Using LDA in SIESTA 5.4.2, we look for the share of Y replaced by Sc that gives YCu (CsCl type) a volume per atom of 18.3 Å³, within 0.2 Å³. Only a discrete set of settings can be examined here, namely 0, 25, 50, 75 and 100 %.

At 0 %, the starting point, the result is 19.0 Å³.

The first run used a setting at one end of the available range, and its value came out too high. Only the settings on one side of it therefore remain, and the next is 50 %, which gives 17.4 Å³.

A straight line through the last two points meets the target at about 22 %. The nearest available setting, 25 %, yields 18.2 Å³.

The target of 18.3 Å³ is thus met within the tolerance, and the search ends.